Search among crystals that contain lutetium for a target electronic permittivity

An electronic permittivity of 2.03, within 0.10, is the target of this search among 10 crystals that contain lutetium. For each candidate, the electronic permittivity is obtained from a separate PBEsol calculation in VASP. Below, each candidate is listed with its band gap from earlier calculations.

```
candidate          band gap (eV)
LuScP2O8 (I-4m2)             4.5
LuYTa2O8 (P2)                4.0
LuScSi2O7 (C2)               4.8
LaLuAl2O6 (I-42m)            3.8
Lu2Ti2O7 (Fd-3m)             2.5
LuBO3 (R-3c)                 5.0
LuCuNCl (P3m1)               1.5
LuF3 (ReO3 type)             6.1
LaLuO3 (P6_3/mmc)            3.1
LuScIn2N4 (P2/m)             1.7
```

Candidates are selected using a trend found in earlier results for crystals that contain lutetium: those with a larger band gap mostly have a lower electronic permittivity.

As the first candidate, LuBO3 is calculated, and its electronic permittivity comes out as 3.52. A larger band gap is sought in the next candidate because the last result lies above the target. This leads to LuF3, with 6.1 eV, which gives 2.03. With this result inside the tolerance, the crystal is identified as the one sought, after two runs.